Selecting from crystals that contain oxygen by lattice thermal conductivity at 300 K

Which of 9 crystals that contain oxygen has a lattice thermal conductivity at 300 K of 215 W/(m K), within 2 W/(m K)? To find out, we calculate the lattice thermal conductivity at 300 K of one candidate after another with PBEsol in VASP. For each candidate, the transverse speed of sound is already known from previous calculations. The values are:

| candidate | transverse speed of sound (km/s) |
|---|---|
| AlBO3 (R-3c) | 6.319 |
| NaCoO2 (R-3m) | 4.275 |
| SnO2 (I4_1/amd) | 2.875 |
| Zn3CdO4 (P-4m2) | 2.245 |
| Rb2HgO2 (I4/mmm) | 1.493 |
| ZrHfO4 (I4_1/a) | 3.001 |
| BeO (P4_2/mnm) | 6.654 |
| Ba2TaAlO6 (Fm-3m) | 3.757 |
| Ge3SnO8 (Immm) | 4.171 |

Earlier results for crystals that contain oxygen show that those with a higher transverse speed of sound mostly have a higher lattice thermal conductivity at 300 K. This guides the choice of the next candidate. For ZrHfO4, the first crystal calculated, the result is 4 W/(m K). Since the value is too low, the next candidate is BeO, with a higher transverse speed of sound of 6.654 km/s. Its result is 215 W/(m K). The search is complete after two runs, with this crystal as the result.